Pressure as a means of setting the lattice parameter c of Sr2ZrTiO6 (P4mm)

Using VASP with PBEsol, we determine the pressure at which the lattice parameter c of Sr2ZrTiO6 (P4mm) comes to 4.069 Å, allowing a tolerance of 0.004 Å. Runs are limited to 0, 2, 4 and 6 GPa, and no intermediate settings are available.

At 0 GPa, the starting point, the result is 4.122 Å. So far the value is too high. It is known that pressure usually shortens the lattice parameters. The search therefore moves to 4 GPa, which gives 4.069 Å. This lies within the tolerance, and the search is complete after two runs in total.